We search for the pressure that brings the minimum optical phonon frequency of Mg (hcp) to 138.6 cm⁻¹, with a tolerance of 1.0 cm⁻¹. Each run uses MACE-MPA-0 in MACE. The choice of settings is limited to 0, 2, 4 and 8 GPa.

The first run, at 0 GPa, gives 119.8 cm⁻¹. The first result, taken at an end of the range, was too low. This leaves only one direction open. Running with 2 GPa gives 127.2 cm⁻¹. A straight line through the last two runs reaches the target at about 5.1 GPa. The nearest available setting is 4 GPa, which gives 133.3 cm⁻¹. The step helped but was too small. At 8 GPa the result is 139.3 cm⁻¹. The value is close enough to the target, so the search ends after four runs.